**Screening crystals that contain sodium for a chosen maximum zone-centre phonon frequency without LO shift**

Which of these 11 crystals that contain sodium has a maximum zone-centre phonon frequency without LO shift of 182.30 cm⁻¹? We accept anything within 30.00 cm⁻¹ and check candidates one by one with PBE calculations in VASP.

We start from what earlier calculations tell us about the mean nearest-neighbour distance of each candidate:

<table>
<tr><th>candidate</th><th>mean nearest-neighbour distance (Å)</th></tr>
<tr><td>KNaTaNbO6 (Pmmm)</td><td>2.16</td></tr>
<tr><td>Na2MgSn (P6_3/mmc)</td><td>3.13</td></tr>
<tr><td>Na6BiP (P-6m2)</td><td>2.97</td></tr>
<tr><td>NaLuO2 (I4_1/amd)</td><td>2.24</td></tr>
<tr><td>RbNaTiF6 (F-43m)</td><td>2.07</td></tr>
<tr><td>NaAuSe (Cmme)</td><td>2.54</td></tr>
<tr><td>CsNaSe (P4/nmm)</td><td>3.25</td></tr>
<tr><td>NaAgO (P4/mmm)</td><td>2.19</td></tr>
<tr><td>NaLiNb2O6 (R3)</td><td>1.97</td></tr>
<tr><td>NaTl2 (P6/mmm)</td><td>3.28</td></tr>
<tr><td>Na2Zn (I4/mcm)</td><td>3.04</td></tr>
</table>

We can use a trend from earlier results: among crystals that contain sodium, when the mean nearest-neighbour distance goes up, the maximum zone-centre phonon frequency without LO shift mostly goes down. So when the maximum zone-centre phonon frequency without LO shift should be lower, we pick a candidate whose mean nearest-neighbour distance is larger. We start with NaAgO, and its maximum zone-centre phonon frequency without LO shift comes out as 570.30 cm⁻¹. Too high. Na6BiP, whose mean nearest-neighbour distance is 2.97 Å, is larger in mean nearest-neighbour distance and gives 210.45 cm⁻¹. So this crystal is the one we wanted, and we are done.